Our question is at what pressure the mean nearest-neighbour distance of FeCo3Ge (Cmcm) reaches 2.421 Å, allowing a tolerance of 0.001 Å. To answer it, we run calculations with r2SCAN+rVV10 in the unnamed code. Only 0, 2, 4 and 6 GPa are available as settings for the runs, and any answer must be chosen from among them.

We begin with a first run at 0 GPa, which gives 2.438 Å. Since the result so far is too high and since pressure usually brings the atoms closer together, the sensible next step is 2 GPa. Running it gives 2.430 Å.

The last two runs define a straight line that crosses the target at around 4.3 GPa. At 4 GPa, the closest setting to that, the result is 2.421 Å. The result lies within the tolerance, which means the search is finished. Reaching 2.421 Å took three runs.